The share of Si replaced by Sn at which the band gap of TiSi3O8 (P3m1) comes to 3.8 eV, within 0.1 eV, is sought. Calculations were performed with r2SCAN in VASP 6.6.1. No settings other than 0, 33.3, 66.7 and 100 % were considered in the calculations.

The first run, at 0 %, gives 4.7 eV.

The extreme setting used first gave too high a value. Consequently, only the settings on one side were left to be tried, and the run with 33.3 % followed, yielding 4.2 eV.

The last two runs, joined by a straight line, place the target at about 60 %. At 66.7 %, the nearest setting available, 3.7 eV is obtained.

The deviation from the target is within the tolerance. The search was therefore closed.